For a set of 8 films with (11-20) faces that contain oxygen, the task is to find one with an electron affinity of 5.324 eV, within 0.100 eV. Candidates are calculated one by one with HSE06@PBE in GPAW. The crystal structures had been relaxed with PBEsol before these calculations.

Earlier calculations provide the band gap of each candidate, as listed below.

```
candidate,crystal structure,film,band gap (eV)
AlBiO3(11-20),R3c,10.7 Å,3.297
LaYO3(11-20),P3m1,5.7 Å,3.878
MgZn2O3(11-20),P3m1,9.7 Å,3.356
Li2NbBiO6(11-20),R-3,5.2 Å,2.660
Y2O3(11-20),P-3m1,7.3 Å,4.218
MgBeO2(11-20),P3m1,13.5 Å,4.997
MgO2(11-20),R-3m,6.3 Å,4.416
Zn3CdO4(11-20),P3m1,4.9 Å,2.883
```

Earlier results for films with (11-20) faces that contain oxygen show that those with a larger band gap mostly have a smaller electron affinity. This was used to guide the choice of the next candidate. We start with Y2O3(11-20), which gives an electron affinity of 1.345 eV. Since the value is too low, the next candidate is Li2NbBiO6(11-20), with a smaller band gap of 2.660 eV. Its result is 5.318 eV. This crystal is therefore the one the search was looking for.